Zn3WN4 (Pmn2_1) and share of Zn replaced by Cd: a step-by-step search for a wanted formation energy

Here we search for the share of Zn replaced by Cd that brings the formation energy of Zn3WN4 (Pmn2_1) to -0.2827 eV/atom, to within 0.0200 eV/atom. Each trial is a calculation with PBEsol in VASP 6.6.1. Only 0, 16.7, 66.7, 83.3 and 100 % are available as settings for the runs, and any answer must be chosen from among them.

The first run is made at 66.7 % and gives a value of -0.1362 eV/atom. This is too high, but from a single run we cannot yet tell which way to go, so we make a second run at 83.3 %. It gives -0.0782 eV/atom. If we draw a straight line through the two most recent results, it meets the target near 25 %. We therefore run at 16.7 %, the closest available setting, and get -0.2804 eV/atom. The result lies within the tolerance, which means the search is finished. Reaching -0.2827 eV/atom took three runs.

The following table sums up each run discussed so far, starting with the earliest.

```
share replaced (%)  formation energy (eV/atom)
66.7                                   -0.1362
83.3                                   -0.0782
16.7                                   -0.2804
```